### A search among crystals of four elements for a given volume per atom

The question is which of 10 crystals of four elements has a volume per atom of 11.73 Å³, within 0.60 Å³. The volume per atom is calculated with PBE in VASP, one candidate at a time.

For all candidates, the mean atomic mass is known in advance:

\begin{tabular}{lr}
\hline
candidate & mean atomic mass (u) \\
\hline
CaZnCd2O4 (Pm) & 49 \\
InCuH2O2 (P-4m2) & 35 \\
HoV6Si2Pb4 (P6/mmm) & 104 \\
Cd4Te2SeS (R3m) & 102 \\
Mg3TeSeS (P3m1) & 52 \\
KNb2BiO6 (Pmm2) & 53 \\
Mg2FeCuSb2 (Pnma) & 69 \\
Al4In3As6P (Cm) & 67 \\
TiAlCoRh (P4mm) & 59 \\
Ag5PS4Cl2 (Amm2) & 64 \\
\hline
\end{tabular}

Earlier results for crystals of four elements show that those with a higher mean atomic mass mostly have a larger volume per atom. The choice of candidate follows this rule.

1. Starting with Mg2FeCuSb2, the result is 19.55 Å³.
2. Since the result lies above the target, the next candidate should have a lower mean atomic mass. The choice is CaZnCd2O4 (49 u), giving 16.00 Å³.
3. Since the result is too high, InCuH2O2 is taken next, with its lower mean atomic mass of 35 u. It gives 11.32 Å³.

The crystal sought is thus found, its value meeting the target of 11.73 Å³ within the tolerance.